**Candidates from crystals that contain thallium for a given maximum zone-centre phonon frequency without LO shift**

Using SIESTA with WC, candidates among 8 crystals that contain thallium are calculated one by one until one has a maximum zone-centre phonon frequency without LO shift of 128.54 cm⁻¹, within 6.00 cm⁻¹.

From previous calculations, the volume per atom of each candidate is listed below.

| candidate | volume per atom (Å³) |
|---|---|
| CsHfTlF6 (P3m1) | 17.5 |
| YTlS2 (R-3m) | 25.1 |
| RbTlTe2 (P6_3/mmc) | 36.8 |
| TlCl (rock salt) | 31.2 |
| TlCuTe2 (P-4m2) | 31.6 |
| MnTlNi2 (Heusler) | 13.7 |
| InTlS2 (P6_3/mmc) | 23.7 |
| Tl2BrCl (R-3m) | 33.6 |

Choice of candidate uses a trend from earlier results: among crystals that contain thallium, those with a larger volume per atom mostly have a lower maximum zone-centre phonon frequency without LO shift.

Starting with TlCuTe2, the maximum zone-centre phonon frequency without LO shift comes out at 178.37 cm⁻¹.

Since the value is too high, a crystal with a larger volume per atom is chosen next. This is Tl2BrCl, with 33.6 Å³, and it gives 132.40 cm⁻¹.

This is the crystal that was looked for, so the search stops here.